For Sr3Mo2O9 (R-3c) we set out to find the pressure at which its lattice parameter a reaches 9.4826 Å, within 0.0080 Å, by calculation with LDA in VASP. The calculations could only be carried out at 0, 1.5, 3 and 6 GPa, so the answer has to be read from these settings.

We began at 1.5 GPa and obtained 9.5267 Å. Since pressure usually shortens the lattice parameters, and the value found so far was too high, the search shifted to 6 GPa, where the result was 9.4142 Å. From a linear estimate based on the last two runs we expected the target at about 3.3 GPa, so we ran at 3 GPa, the closest setting available, and obtained 9.4871 Å. Since this is within the tolerance, the search was complete.

All of the runs described above appear in the next table, listed in the sequence in which they were made.

| pressure (GPa) | a (Å) |
|---|---|
| 1.5 | 9.5267 |
| 6 | 9.4142 |
| 3 | 9.4871 |